**Screening crystals that contain phosphorus for a target transverse speed of sound**

This search covers 13 crystals that contain phosphorus. It seeks a transverse speed of sound of 2.68 km/s (tolerance 0.10 km/s) and calculates it with WC in GPAW for one candidate at a time. The table lists the volume per atom of every candidate, taken from earlier calculations.

```
candidate     structure  volume per atom (Å³)
ZrCoP      half-Heusler                 15.01
In2AsP            P-4m2                 26.69
GaBP2             P-4m2                 15.74
BP             wurtzite                 11.57
AlP           rock salt                 16.05
AlP            wurtzite                 20.50
Na3P          ReO3 type                 41.11
InP         zinc blende                 25.34
ScPdP      half-Heusler                 17.44
Ga5As4P             I-4                 22.50
GaP            wurtzite                 20.59
AlB2AsP2          I-4m2                 15.00
GaB3P4            P-43m                 13.67
```

Earlier results show a pattern for crystals that contain phosphorus. Those with a larger volume per atom mostly have a lower transverse speed of sound, which guides the next pick. For ZrCoP, the first candidate, the result is 3.66 km/s. Above the target. A larger volume per atom is tried with AlP (wurtzite) (20.50 Å³), which gives 4.33 km/s. The result for AlP (wurtzite) moved away from the target, against the rule of thumb. Volume per atom is not all that counts. The search goes on. Since the value is too high, we choose In2AsP, whose volume per atom is larger at 26.69 Å³. Its result is 2.35 km/s. A straight line through the last two results puts the target at a volume per atom of about 25.66 Å³. Of those left, InP comes nearest (25.34 Å³) and gives 2.61 km/s. This is the crystal that was sought, and the search ends.